Of 13 crystals of two elements, the one whose elastic constant C44 equals 113 GPa to within 5 GPa is to be identified. Calculations are done singly, with SCAN using VASP.

The volume per atom of each candidate is known from earlier calculations and is listed below.

| candidate | volume per atom (Å³) |
|---|---|
| PbTe (rock salt) | 34.323 |
| ZrRu (CsCl type) | 17.267 |
| AlPd (CsCl type) | 13.938 |
| CsI (rock salt) | 58.340 |
| InN (rock salt) | 12.575 |
| CaCl2 (fluorite) | 24.837 |
| NaI (rock salt) | 33.132 |
| InS (rock salt) | 22.230 |
| CdSe (wurtzite) | 28.680 |
| CoSi2 (fluorite) | 12.405 |
| CsF (rock salt) | 26.860 |
| TiO2 (P4_2/mnm) | 10.407 |
| SnSe (rock salt) | 27.018 |

Earlier results for crystals of two elements show that those with a larger volume per atom mostly have a lower elastic constant C44. This trend guides the choice of candidates here.

1. First, CaCl2 was calculated, giving 3 GPa.
2. The result falls short of the target. The next candidate is therefore TiO2, whose volume per atom is smaller at 10.407 Å³. Its result was 116 GPa.

This identifies the crystal in question, and no further candidates were examined.